Which of the crystals of space group Fmm2 has the wanted transverse speed of sound

The target was a transverse speed of sound of 2.830 km/s, within 0.070 km/s. The candidates were 16 crystals of space group Fmm2. I calculated one at a time, with PBEsol in VASP 6.6.1. The mean atomic mass is already known for every candidate. Here it is:

| candidate | mean atomic mass (u) |
|---|---|
| Na4Mg2Se3S | 40.95 |
| Sc2Ag2TeSe3 | 83.77 |
| GaCd2AgSe2S2 | 78.06 |
| GaAgHg2Se2S2 | 100.10 |
| Mg6SbAs2P | 44.84 |
| Si2GeSn | 61.88 |
| Mg2Hg2Se3S | 89.85 |
| Al3Cu2Sn | 54.46 |
| Mg2Hg2SeS3 | 78.12 |
| Ga2Ag2TeSe3 | 89.96 |
| Cs2TeBr3Cl3 | 82.16 |
| CsRbPt3S4 | 103.54 |
| Na4Mg2SeS3 | 31.57 |
| Mg2ZnHgTe2S2 | 79.24 |
| Si3Sn | 50.74 |
| MgCu2SiSe2S2 | 50.19 |

Earlier results help here. For crystals of space group Fmm2, those with a higher mean atomic mass mostly show a lower transverse speed of sound. So the mean atomic mass guides the search. I started with Mg2Hg2Se3S, which gave 1.625 km/s. The result was below the target. So I went to a lower mean atomic mass and chose Si3Sn (50.74 u). That gave 3.229 km/s. A straight line through the two latest results hits the target at a mean atomic mass of about 60.47 u. The best match left is Si2GeSn, at 61.88 u, and it gave 2.812 km/s. This one fits, so I stopped here.